Finding the thickness of a film with (11-20) faces that gives Cs4PBr (R-3m) a chosen electron affinity

The target is an electron affinity of 1.891 eV for Cs4PBr (R-3m), with a tolerance of 0.010 eV. Runs with PBE in the unnamed code are made at different values of the thickness of a film with (11-20) faces until it is met. Calculations are available only at 6.2, 9.4, 12.5 and 15.6 Å.

At 6.2 Å, the first calculation gives 1.645 eV. The opening run, at an outermost setting, returned a value below the target. All remaining candidates lie on one side of it. The search continues with 9.4 Å, which gives 1.817 eV. The right direction is now known, but more is needed. The next run at 12.5 Å gives 1.821 eV. Since the last step fell short, the setting is pushed further to 15.6 Å. The result is 1.884 eV. This lies within the tolerance of the target, and the search ends.